One at a time, 13 crystals of space group Cm that contain sulfur are calculated with r2SCAN+D3(BJ) in the unnamed plane-wave code until one reaches a minimum direct gap of 0.363 eV, within 0.050 eV. The candidates and their known mean atomic masses:

| candidate | mean atomic mass (u) |
|---|---|
| Sn4Se5S3 | 80.5 |
| Hf3SeS5 | 86.1 |
| W2MoSeS5 | 78.1 |
| Mo3TeSeS4 | 69.2 |
| Li3AlGa2Se3S3 | 43.4 |
| GeSn2Se5S | 81.9 |
| Sb6Te4Se4S | 105.9 |
| Nb2SeS3Br4 | 68.1 |
| In4TeSeS2 | 91.2 |
| WMo2S6 | 63.1 |
| WMo3Se6S2 | 84.1 |
| Sb4Te3Se2S | 106.0 |
| WMoTe2S2 | 99.9 |

Earlier results for crystals of space group Cm that contain sulfur show that a higher mean atomic mass mostly goes with a smaller minimum direct gap. This guides the choice.

Candidate one is Sb4Te3Se2S, at 0.266 eV. A lower mean atomic mass should raise the result, so Sb6Te4Se4S (105.9 u) follows and gives 0.385 eV. That matches the target of 0.363 eV, so this is the crystal sought. The search ends after two runs.